# Finding the pressure at which Cu3Rh (Cmme) has the required density

The aim is to find the pressure at which the density of Cu3Rh (Cmme) comes to 10.085 g/cm³, within 0.020 g/cm³, using PBEsol calculations in GPAW. The accessible settings are limited to 0, 2, 4 and 6 GPa, and no intermediate values can be run.

The first run, at 0 GPa, gives 9.878 g/cm³. Physically, pressure raises the density. The value so far being too low, the next run uses 4 GPa and produces 10.087 g/cm³. Here the result falls within the tolerance, which concludes the search.